A search among crystals that contain zirconium for a given effective hole mass

The search looks among 8 crystals that contain zirconium for one with an effective hole mass of 1.77 mₑ ± 0.08 mₑ. Candidates are calculated one by one with PBEsol+U in SIESTA 5.4.2. Before the property calculations, each structure was relaxed with PBEsol.

For each candidate, the minimum direct gap is known from earlier calculations:

```
candidate	minimum direct gap (eV)
Sr2ZrPbO6 (Amm2)	1.177
ZrHfPb2O6 (I4mm)	2.543
ZrHfO4 (Pc)	4.112
ZrHf2SiO8 (I-4m2)	4.105
Sr2ZrTiO6 (Amm2)	3.346
ZrTiPb2O6 (P4/mmm)	2.158
ZrTiPb2O6 (Imm2)	2.748
ZrSnO4 (Pc)	3.039
```

Earlier results for crystals that contain zirconium show that those with a larger minimum direct gap mostly have a larger effective hole mass. This guides the choice of candidates.

First, ZrHfPb2O6 is calculated. Its effective hole mass is 0.56 mₑ. The result falls short of the target. Moving to a larger minimum direct gap, we take ZrHf2SiO8 (4.105 eV), which gives 2.79 mₑ. A straight line through the last two results puts the target at a minimum direct gap of about 3.391 eV. Of the remaining crystals, Sr2ZrTiO6 comes nearest (3.346 eV) and gives 1.72 mₑ. This is the crystal the search was looking for.